The question is which thickness of a film with (100) faces brings the net spin moment per atom of Fe2As (P4/nmm) to 1.561 μB, within 0.006 μB. Calculations with LDA in SIESTA answer it. Before these calculations, each structure was relaxed with PBE. The set of possible settings is limited to 3.7, 5.5, 7.3 and 9.2 Å.

The first run, at 9.2 Å, gives 1.376 μB.

The first setting lay at the edge of the range. The resulting value was too low. The search could only continue in one direction. It continued with 5.5 Å. The value there is 1.558 μB.

This meets the target of 1.561 μB within the tolerance. The search stops after two runs.